We determine the strain along [100] under uniaxial stress at which Ag3Sb (Pmm2) attains a uniaxial stress of −0.4 GPa to within 0.1 GPa, using r2SCAN in VASP. The accessible settings are restricted to -1.6, -0.8, +0.8 and +1.6 %.

A first calculation at +1.6 % returns 0.7 GPa. −0.8 % is chosen next because the value is too high and more stretching needs more tensile stress. This run gives −0.5 GPa. The result is close enough to the target of −0.4 GPa, so no further runs are needed. Exactly −0.4 GPa would follow at approximately −0.600 %, by interpolation between runs.